To find where the density of Ba2TiSnO6 (P4/mmm) comes to 6.72 g/cm³, within 0.01 g/cm³, we vary the pressure and calculate each setting with rigid-ion Morse in LAMMPS. Only the settings 0, 2, 4 and 6 GPa are available for calculation.

We start at 4 GPa and obtain 6.80 g/cm³. The value so far is too high. Since pressure raises the density, the next run moves to 0 GPa, which gives 6.64 g/cm³. Fitting a straight line to the last two runs, we expect the target at about 2.0 GPa. The run at 2 GPa, the nearest setting, returns 6.72 g/cm³. The value falls inside the tolerance around the target, which ends the search after three runs.